The aim here is to find the strain along [1-100] under uniaxial stress at which the uniaxial stress of LuAl3O6 (R3) reaches 2.25 GPa within 0.50 GPa, using PET-MAD-S 1.6+D3(BJ) calculations in UPET 0.3.1. Runs are available at -1.6, -0.8, +0.8 and +1.6 % and at no other settings, which means the setting in question can only be one of these.

At -1.6 %, the first value obtained is -5.16 GPa. It is known that more stretching needs more tensile stress. With the current value too low, this pointed the search toward +0.8 %, and the run there gave 2.47 GPa. This satisfies the tolerance, and the search is complete. By interpolation between the runs, exactly 2.25 GPa would fall at about +0.731 %.